The question is which strain along [0001] under uniaxial stress gives Si2GeC (P3m1) a minimum optical phonon frequency of 95.78 cm⁻¹, with a tolerance of 1.00 cm⁻¹. LDA calculations in CP2K 2026.2 settle it. Only the settings -3.6, -2.4, -1.2 and 0 % are available for calculation, and no values in between can be run.

At 0 %, the first calculation gives 115.83 cm⁻¹. The search began at the limit of the available settings, and the result there was too high. With only one direction left open, the next run took -1.2 % and returned 111.47 cm⁻¹. The last step went the right way but not far enough, so -3.6 % comes next. It gives 96.02 cm⁻¹. That result is within the tolerance, and the search stops after three runs.